This search targets a work function of 5.690 eV, within 0.010 eV, for CoPdO2 (R-3m), varying the thickness of a film with (10-10) faces. All runs use PW91 in SIESTA 5.4.2. The crystal structures had been relaxed beforehand with PBE. Runs can be performed at 4.1, 5, 5.8 and 6.6 Å, and at no other setting.

Starting at 4.1 Å, the calculation returns 5.725 eV. The first run used the extreme setting at one end of the available range, and its value was already too high. Only settings on one side of it could therefore bring the value down, and the next run used 5 Å, which gave 5.692 eV. The deviation from the target is within the tolerance. The search therefore ends.